## Target substitution energy within a group of oxygen-doped crystals

Target: a substitution energy of -2.8 eV, within 0.1 eV. Candidates: 9 oxygen-doped crystals. Each is calculated in turn with PBEsol in VASP. Distance to the site's neighbours for each candidate, from earlier calculations:

```
candidate  crystal structure                                                                defect  mean distance to neighbours (Å)
HfN              zinc blende                                             O-doped, cell of 32 atoms                             2.14
Ti8CN3                  Cmmm                                             O-doped, cell of 24 atoms                             2.07
BaIr2B2               I4/mmm                                             O-doped, cell of 25 atoms                             2.38
AlB5N6                    R3                                             O-doped, cell of 48 atoms                             1.57
Sc3Al2N5                R-3m                                             O-doped, cell of 40 atoms                             2.20
AlN                 wurtzite  O-doped, +0.75% biaxial strain in the (0001) plane, cell of 36 atoms                             1.95
TaNbN                 P4/nmm                                             O-doped, cell of 24 atoms                             2.28
Hf3AlN                  Cmcm                                             O-doped, cell of 30 atoms                             2.26
GaAlP2                  P3m1                                             O-doped, cell of 36 atoms                             2.19
```

For oxygen-doped crystals, earlier results indicate that the substitution energy is mostly lower where the distance to the site's neighbours is larger. The search uses this to decide which candidate to try. Run 1 is O-doped AlB5N6. Its substitution energy comes out as 1.3 eV. This is too high. The next candidate is O-doped Hf3AlN, whose distance to the site's neighbours is larger, at 2.26 Å. It gives -1.2 eV. The result is above the target. O-doped BaIr2B2 has a larger distance to the site's neighbours (2.38 Å) and is tried next. It gives -2.8 eV. This crystal meets the target. Done.